To find a crystal among 10 crystals of space group P-43m with an estimated Vickers hardness of 20.23 GPa (within 0.70 GPa), candidates were calculated one after another at the PBEsol level using VASP 6.6.1.

The volume per atom of each candidate is known from earlier calculations and is listed in the following table.

| candidate | volume per atom (Å³) |
|---|---|
| Ga4AsN3 | 13.818 |
| B4As3P | 13.081 |
| Ga3BN4 | 9.759 |
| In3BSb4 | 29.755 |
| Ga4As3N | 19.365 |
| Si3Ge5 | 21.614 |
| SiSn7 | 32.736 |
| Al3GaSb4 | 29.154 |
| Al3BAs4 | 20.398 |
| GaB3P4 | 13.498 |

Earlier results for crystals of space group P-43m show that those with a larger volume per atom mostly have a lower estimated Vickers hardness. This guides the choice among the candidates.

A first calculation for Si3Ge5 gives 8.37 GPa. With the result below the target, we turned to Ga3BN4, whose volume per atom of 9.759 Å³ is smaller, and found 20.87 GPa. This crystal is therefore the one that was looked for, and the search ends after two runs.